I am searching for the biaxial strain in the (11-20) plane that brings the band gap of ZnSnO3 (R3c) to 12.03 eV, within 0.02 eV. Each run is a Hartree-Fock calculation in VASP. Before these runs, the structures were relaxed with r2SCAN. Runs are possible at 0, +1, +2 and +3 % and at no other setting.

First setting tried: 0 %. Result: 12.18 eV. My starting point was already at the end of the range, and the result there was too high. That leaves only one direction to go, so the next run was +1 %, which gave 12.03 eV. That meets the target: +1 % gives 12.03 eV, after two runs in total.